## A screen of crystals that contain vanadium for a chosen net spin moment per atom

We search 10 crystals that contain vanadium for one with a net spin moment per atom of 0.427 μB to within 0.010 μB. Candidates are calculated one after another using optB88-vdW in SIESTA. Prior to these calculations, the structures were relaxed with PBE. The table below lists the density of states near the Fermi level of the candidates, as obtained in earlier calculations.

| candidate | structure | DOS within 0.2 eV of the Fermi level (states/eV per atom) |
|---|---|---|
| Zr3VN | Cmcm | 0.9 |
| V2O3 | R-3c | 1.0 |
| VBiSe2O2 | Cmmm | 0.6 |
| HfTiVN3 | Imm2 | 0.5 |
| HfVO4 | I-4m2 | 0.6 |
| VWO4 | I-4m2 | 0.5 |
| YHf2V | Pmm2 | 1.1 |
| TiVO4 | Cmmm | 0.5 |
| TiVO4 | I-4m2 | 0.5 |
| SrMgVO4 | I4mm | 0.3 |

In crystals that contain vanadium, as earlier results show, those with a higher density of states near the Fermi level mostly also have a larger net spin moment per atom. The search is directed accordingly.

The first candidate is V2O3, with a net spin moment per atom of 0.634 μB.

With the result above the target, we continue with VBiSe2O2, whose density of states near the Fermi level is lower at 0.6 states/eV per atom. It gives 0.122 μB.

The value falls short of the target, so we turn to a higher density of states near the Fermi level and calculate Zr3VN (0.9 states/eV per atom), which yields 0.425 μB.

With this result, the crystal sought has been found, after three runs in total.